## Share of As replaced by Sb needed to reach a target density in InAs (zinc blende)

The task is to find the share of As replaced by Sb at which InAs (zinc blende) has a density of 5.503 g/cm³, to within 0.006 g/cm³. The calculations use PBE+D3(BJ) in CP2K 2026.2. Calculations are available only at the following settings: 0, 25, 50, 75 and 100 %.

At 50 %, the starting point, the result is 5.519 g/cm³. This is too high, and with only one run it is not yet clear which way to go. A second run is therefore made at 0 %, giving 5.452 g/cm³. The runs at 0 % and 50 % lie on either side of the target. At 25 %, between them, the value is 5.490 g/cm³. Between 25 % and 50 %, two adjacent settings, the computed value passes 5.503 g/cm³, but neither result is within the tolerance. 25 % is the closer one, with 5.490 g/cm³. Interpolating linearly, the target would be reached at about 36 %.